**Choosing from crystals that contain arsenic on the basis of band gap**

Candidates are drawn from 14 crystals that contain arsenic, and for each in turn the band gap is calculated with PBEsol+D3(BJ) in Quantum ESPRESSO 7.5. The aim is a value of 0.41 eV, within 0.04 eV. The calculations start from structures relaxed beforehand with r2SCAN. The candidates and their known mean atomic masses are listed here.

```
candidate           mean atomic mass (u)
Ga3In3As5P (P1)                       80
AlIn3As4 (P-43m)                      84
AlGaSbAs (Pm)                         73
Ga2SbAs (P3m1)                        84
GaIn4As5 (R3m)                        90
GaAs (wurtzite)                       72
GaIn2AsP2 (P3m1)                      73
Ga2AsP (P-4m2)                        61
In2BAsP2 (P3m1)                       63
Ga3InAs2P2 (Cm)                       67
Ga3AlAs4 (P-43m)                      67
Al3Ga2Sb4As (Imm2)                    78
Al3SbAs2 (P3m1)                       59
Al2AsP (P-4m2)                        40
```

The choice is guided by earlier results for crystals that contain arsenic, in which a higher mean atomic mass is mostly accompanied by a smaller band gap. The first candidate is Al3SbAs2, with a band gap of 0.65 eV. The result exceeds the target. The next candidate is therefore Ga3InAs2P2, whose mean atomic mass is higher at 67 u, and it yields 0.61 eV. With the result above the target, AlGaSbAs follows, having a mean atomic mass of 73 u, which is higher. Its result is 0.00 eV. The result falls short of the target. The next candidate is therefore GaAs, whose mean atomic mass is lower at 72 u, and it yields 0.40 eV. The result falls within the tolerance of the target, so this is the crystal being sought.